Matching a target surface energy among films with (100) faces that contain tin

Using PBEsol in the unnamed code, we calculate the surface energy of 11 films with (100) faces that contain tin one after another until one reaches 1.071 J/m² within 0.040 J/m². Earlier calculations report the mean nearest-neighbour distance of all candidates, and the table below summarises these values.

<table>
<tr><th>candidate</th><th>crystal structure</th><th>film</th><th>mean nearest-neighbour distance (Å)</th></tr>
<tr><td>InSnBi(100)</td><td>I4mm</td><td>3.6 Å</td><td>3.0951</td></tr>
<tr><td>NiSn(100)</td><td>Pnma</td><td>8.8 Å</td><td>2.4986</td></tr>
<tr><td>CuAuSn8(100)</td><td>C222</td><td>12.9 Å</td><td>2.7001</td></tr>
<tr><td>Na3Sn(100)</td><td>I4/mmm</td><td>7.2 Å</td><td>3.1340</td></tr>
<tr><td>AuSn4(100)</td><td>Ccce</td><td>9.8 Å</td><td>2.7651</td></tr>
<tr><td>ZnBeGeSnP4(100)</td><td>I-4</td><td>13.5 Å</td><td>2.2518</td></tr>
<tr><td>NiAg2Sn(100)</td><td>P4/nmm</td><td>8.3 Å</td><td>2.6357</td></tr>
<tr><td>PdPtSn8(100)</td><td>C222</td><td>9.6 Å</td><td>2.6858</td></tr>
<tr><td>CdSn4Se5(100)</td><td>I4/m</td><td>18.6 Å</td><td>2.7863</td></tr>
<tr><td>Ni3Sn2(100)</td><td>Pnma</td><td>10.6 Å</td><td>2.5061</td></tr>
<tr><td>Ba2SnPbO6(100)</td><td>I4/m</td><td>5.9 Å</td><td>2.1376</td></tr>
</table>

The choice follows a trend from earlier results for films with (100) faces that contain tin: those with a larger mean nearest-neighbour distance mostly show a lower surface energy.

For InSnBi(100), the first candidate, we obtain a surface energy of 0.451 J/m². The value falls short of the target, and we choose NiAg2Sn(100), whose mean nearest-neighbour distance is smaller at 2.6357 Å. It gives 1.095 J/m². This crystal meets the requirement, and no further candidates need checking.